At which thickness of a film with (010) faces does the band gap of CaAl2O4 (P2_1/m) come to 5.17 eV, within 0.01 eV? This is answered with HSE06 in VASP. Runs are available only at 3.8, 5.7, 7.5 and 9.4 Å.

A first run is made at 7.5 Å. The result is 5.31 eV.
This lies above the target. To find the direction, a second run is made at 9.4 Å. The result is 5.34 eV.
The result is further from the target than before. The search turns to 5.7 Å, on the other side. It gives 5.18 eV.
That is within the tolerance, so no further run is needed.